The share of As replaced by Sb at which the band gap of Al4GaAs3P2 (Imm2) reaches 1.05 eV within 0.02 eV is sought. It is determined by r2SCAN calculations with VASP. The settings available for runs are limited to 0, 16.7, 66.7, 83.3 and 100 %.

Starting at 16.7 %, the result is 1.52 eV. Too high. A second run at 66.7 % is needed to establish the direction and gives 1.12 eV. Since the target has not yet been reached in this direction, 83.3 % is taken next, with the result 1.09 eV. Continuing in the same direction, a run at 100 % gives 0.98 eV. The target of 1.05 eV is bracketed by the adjacent settings 83.3 % and 100 %, neither of which is close enough. The best available result is therefore 1.09 eV, from 83.3 %. A straight line between the two results reaches 1.05 eV at approximately 89 %.

A complete list of the runs, in chronological order, is given below.

| share replaced (%) | band gap (eV) |
|---|---|
| 16.7 | 1.52 |
| 66.7 | 1.12 |
| 83.3 | 1.09 |
| 100 | 0.98 |